The task is to find the pressure at which W4TeSe4S3 (P3m1) has a density of 9.27 g/cm³. A deviation of 0.02 g/cm³ is allowed. Each run is a calculation with PET-OMat-S+D3(BJ), done in UPET 0.3.1. A calculation is possible at 0, 0.5, 1, 1.5 and 2 GPa, but at no other setting.

First, a run at 0 GPa. This gives 9.01 g/cm³.
The value so far is too low. We know that pressure raises the density. So the next setting is 0.5 GPa, on the side this points to. It gives 9.10 g/cm³.
Draw a straight line through the last two results. It meets the target near 1.44 GPa. We run at 1.5 GPa, the closest setting. The result is 9.26 g/cm³.
The target of 9.27 g/cm³ is reached within the tolerance. The search ends after three runs.